# A crystal with the wanted maximum zone-centre phonon frequency without LO shift among crystals of two elements

This report tracks a search among 10 crystals of two elements for a maximum zone-centre phonon frequency without LO shift of 215 cm⁻¹ within 6 cm⁻¹, using PBE in GPAW, one candidate per run.

For each candidate, the mean nearest-neighbour distance from earlier calculations is listed below.

```
candidate   structure  mean nearest-neighbour distance (Å)
SbF3        ReO3 type                               2.2120
RuAs2            Pnnm                               2.4642
SnO2           rutile                               2.0844
Cu3Si      Cu3Au type                               2.5839
K3P          P6_3/mmc                               3.3103
LaAg        CsCl type                               3.3199
Cu2Pt           P-3m1                               2.5919
CdAu3      Cu3Au type                               2.9772
AsTe        rock salt                               2.9615
Ga2Ag          P4/mmm                               2.6347
```

Among crystals of two elements, a larger mean nearest-neighbour distance has mostly gone with a lower maximum zone-centre phonon frequency without LO shift in earlier results, and the choice follows this.

The first candidate is SnO2, with a maximum zone-centre phonon frequency without LO shift of 712 cm⁻¹.

Since the value is too high, we pick K3P, whose mean nearest-neighbour distance is larger at 3.3103 Å. The result is 165 cm⁻¹.

Too low. We move to a smaller mean nearest-neighbour distance and take CdAu3 (2.9772 Å), which gives 132 cm⁻¹.

Contrary to the rule of thumb, CdAu3 moved the result away from the target. Mean nearest-neighbour distance alone does not decide it, and we go on. Since the value is too low, we pick Ga2Ag, whose mean nearest-neighbour distance is smaller at 2.6347 Å. The result is 213 cm⁻¹.

With the target, 215 cm⁻¹, met, this is the crystal sought. The search ends after four runs.